For CsLaTi2S6 (P-6m2), the aim is a lattice parameter c of 5.6291 Å, within 0.0070 Å, and the pressure needed for it is sought through calculations with PET-OMat-S in UPET. Runs could be performed at 0, 1.5, 3 and 4.5 GPa and at no other settings.

To begin with, a run at 0 GPa gives 5.7278 Å.

The value so far was too high. Since pressure usually shortens the lattice parameters, the next run moved to 3 GPa, which gave 5.6253 Å. That result is within the tolerance, and no further runs were needed.